The aim of this series is to determine at which biaxial strain in the (001) plane the mean nearest-neighbour distance of Al4Ga2AsP5 (Cm) reaches 2.355 Å, within 0.001 Å. Calculations with PET-OMAD-S+D3(BJ) in UPET 0.3.1 are used to answer this. Runs are possible at 0, +1, +2 and +3 % and at no other settings.

The initial run was made at 0 % and produced 2.347 Å.

Because stretching a crystal usually moves its atoms apart, a value that is too low indicates which side of the range to pursue. The run at +1 % was chosen on that basis and yields 2.355 Å. The tolerance is met, and the search is accordingly closed.